# Finding the biaxial strain in the (010) plane at which W3MoS8 (Imm2) has a given band gap

The task is to find the biaxial strain in the (010) plane at which W3MoS8 (Imm2) has a band gap of 0.829 eV. A deviation of 0.006 eV is allowed. Each run is a calculation with LDA, done in SIESTA. The atomic positions and cells had already been relaxed with PBE+D3(BJ). The runs can be done at -1.6, -0.8, 0, +0.8 and +1.6 %. No other settings are possible.

At 0 %, the first calculation gives 0.788 eV. Too low. With one point we cannot tell which way to move. So we try +1.6 %. The result is 0.701 eV. The last two runs define a straight line. On it, the target lies at roughly -0.75 %. The closest setting we can use is -0.8 %, which gives 0.806 eV. Draw a straight line through the last two results. It meets the target near -1.33 %. We run at -1.6 %, the closest setting. The result is 0.826 eV. The target of 0.829 eV is reached within the tolerance. The search ends after four runs.